This search runs through 12 gallium-doped crystals that contain carbon one by one. It stops at a substitution energy of 0.878 eV, within 0.090 eV. All calculations use MACE-MPA-0 in MACE. Earlier calculations give the change in volume per atom of each candidate:

| candidate | crystal structure | defect | change in volume (%) |
|---|---|---|---|
| Nb2AlC | P6_3/mmc | Ga-doped, cell of 32 atoms | -0.11 |
| AgBC4N4 | P-43m | Ga-doped, cell of 40 atoms | 4.97 |
| Si4SnC5 | P3m1 | Ga-doped, cell of 30 atoms | 1.09 |
| MoSiC | I4mm | Ga-doped, cell of 27 atoms | 2.50 |
| CaCN2 | R-3m | Ga-doped, cell of 32 atoms | 2.55 |
| SnGeSiC | P6_3mc | Ga-doped, cell of 32 atoms | -0.30 |
| MoSi3C4 | Cm | Ga-doped, cell of 32 atoms | 1.34 |
| WSiC2 | R3m | Ga-doped, cell of 28 atoms | 1.59 |
| Ti4Al2CN | P-3m1 | Ga-doped, cell of 32 atoms | -0.16 |
| GeSnC2 | P3m1 | Ga-doped, cell of 32 atoms | -0.22 |
| Si3GeC2 | I-4m2 | Ga-doped, cell of 30 atoms | 0.90 |
| VSiC2 | P3m1 | Ga-doped, cell of 48 atoms | 0.66 |

For gallium-doped crystals that contain carbon, change in volume per atom and substitution energy tend to rise together. Earlier results show a larger change in volume per atom mostly paired with a higher substitution energy. This steers the choice.

The search starts with Ga-doped MoSi3C4. The result is 1.251 eV. Too high. Ga-doped VSiC2, with a smaller change in volume per atom of 0.66 %, comes next. It yields 0.936 eV. This crystal fits the requirement. No further candidates are needed.